Determination of the strain along [1-100] under uniaxial stress that yields a prescribed volume per atom in AlGa2BAs4 (P3m1)

The strain along [1-100] under uniaxial stress at which the volume per atom of AlGa2BAs4 (P3m1) reaches 20.24 Å³, within 0.03 Å³, is sought here by calculations with r2SCAN+D3(BJ) in the unnamed plane-wave code. The settings considered here are restricted to -4.5, -3, -1.5 and 0 %.

The first run, at -1.5 %, yields 20.08 Å³.
It is known that stretching a crystal usually gives it more volume. With the current value too low, the calculation was therefore repeated at 0 %, which yielded 20.25 Å³.
The target is thus reached within the tolerance, and the search was completed after two runs.
Exactly 20.24 Å³ is estimated, by interpolation between the runs, to lie at about -0.09 %.